# Which strain along [010] under uniaxial stress yields the wanted mean nearest-neighbour distance for MnCu3 (Cmmm)

The mean nearest-neighbour distance of MnCu3 (Cmmm) should come to 2.5401 Å, within 0.0009 Å. The strain along [010] under uniaxial stress that achieves this is sought with PBEsol in VASP. The available settings are -1.5, -0.75, 0, +0.75 and +1.5 %, and nothing in between can be run.

Starting at 0 % yields 2.5503 Å. The value so far is too high. Since stretching a crystal usually moves its atoms apart, the next setting is -1.5 %. It gives 2.5398 Å. Here the search ends, since the result is within the tolerance.